For GaInAs2 (P3m1), the biaxial strain in the (0001) plane that gives a mean nearest-neighbour distance of 2.536 Å, within 0.001 Å, is sought with PBE calculations in GPAW 26.7.0. Only the settings -1.5, -1, -0.5 and 0 % are available for runs.

A first calculation at 0 % yields 2.546 Å. The value so far is too high. Since stretching a crystal usually moves its atoms apart, the next run uses -1 %, which gives 2.536 Å. That meets the target of 2.536 Å within tolerance. The search stops here, after two runs.